### Picking one of the films with (110) faces by its electron affinity

Here is the question. Which of these 14 films with (110) faces has an electron affinity of 3.27 eV, within 0.07 eV? We calculate the electron affinity one candidate at a time, with PBE in Quantum ESPRESSO. All structures had already been relaxed with PBEsol. The values here were calculated on those structures.

We start from what earlier calculations give us. That is the band gap of every candidate, listed below.

| candidate | crystal structure | film | band gap (eV) |
|---|---|---|---|
| Na2Te(110) | antifluorite | 10.2 Å | 2.14 |
| BaTe(110) | rock salt | 19.7 Å | 1.25 |
| GeSn(110) | zinc blende | 10.8 Å, H-capped | 0.51 |
| LaVN2F2(110) | Imma | 10.7 Å | 1.52 |
| BP(110) | zinc blende | 11.2 Å | 0.23 |
| Pb5Te2Se3(110) | C2/m | 8.3 Å | 0.94 |
| PbS(110) | rock salt | 8.3 Å | 1.30 |
| Si2Ge(110) | C2/m | 11.1 Å, H-capped | 1.21 |
| Pb5TeSe4(110) | C2/m | 8.2 Å | 0.98 |
| Si2N2O(110) | – | 9 Å, N at the surface | 3.66 |
| PbSnS2(110) | P4/mmm | 5.8 Å | 1.39 |
| AlSb(110) | – | 13 Å, Sb at the surface | 0.63 |
| Si4PN3O2(110) | – | 9 Å, P at the surface | 1.95 |
| Ba2PtH6(110) | Cmce | 8.2 Å | 2.06 |

We can lean on earlier results for films with (110) faces. In those, the electron affinity is mostly smaller where the band gap is larger. So we pick candidates with that in mind.

We start with Pb5TeSe4(110). The result is 3.65 eV. The value is above the target. Next comes a crystal with a larger band gap: PbS(110), at 1.30 eV. Its result is 3.24 eV. That result falls inside the tolerance. The search ends here with this crystal, after two runs.